For CaO (rock salt), the aim was to find the biaxial strain in the (110) plane at which the mean nearest-neighbour distance reaches 2.31 Å, to within 0.01 Å. The calculations were made with PBEsol in CP2K 2026.2. Only the settings -3.6, -2.4, -1.2 and 0 % can be run, and no values in between.

The calculation at 0 %, the first of the series, gave 2.39 Å.

With the result too high, I relied on the fact that stretching a crystal usually moves its atoms apart. That points towards −2.4 %, which gave 2.34 Å.

Drawing a straight line through the last two results, one arrives at about −3.8 %. The closest setting available is −3.6 %, and it gave 2.31 Å.

As this is within the tolerance, no further runs were needed. The search took three runs in total.